We searched 13 crystals of space group R-3m for a density of states near the Fermi level of 0.332 states/eV per atom within 0.020 states/eV per atom, calculating one candidate at a time with PBE+rVV10L in VASP. Listed below is the mean atomic mass of each candidate, already known:

| candidate | mean atomic mass (u) |
|---|---|
| Ta2Re3 | 184.11 |
| NbAg | 100.39 |
| AlIr | 109.60 |
| CaLi4CdSn2 | 52.21 |
| AuPt | 196.03 |
| Ta2W3 | 182.68 |
| SnP3 | 52.91 |
| AlCu | 45.26 |
| Ta2Mo3 | 129.95 |
| ZrMoN2 | 53.80 |
| CaLi4CdGe2 | 40.69 |
| CaLi4CdSi2 | 29.55 |
| AlAg | 67.43 |

Among crystals of space group R-3m, a higher mean atomic mass has mostly gone with a higher density of states near the Fermi level in earlier results. The choice follows this.

We start with CaLi4CdSi2, which gives 0.202 states/eV per atom. Since the value is too low, we pick AlAg with its higher mean atomic mass (67.43 u) and obtain 0.354 states/eV per atom. From a straight line through the last two points, the mean atomic mass should be near 61.95 u. We choose ZrMoN2, with 53.80 u, and obtain 0.540 states/eV per atom. ZrMoN2 took the value further from the target despite its mean atomic mass, so the rule of thumb has limits here. We continue. Since the value is too high, we pick CaLi4CdGe2 with its lower mean atomic mass (40.69 u) and obtain 0.230 states/eV per atom. The last two results, joined by a straight line, suggest a mean atomic mass of roughly 45.00 u. The remaining candidate nearest to it, AlCu at 45.26 u, yields 0.331 states/eV per atom. The target, 0.332 states/eV per atom, is met within tolerance, so the search ends with this crystal after five runs.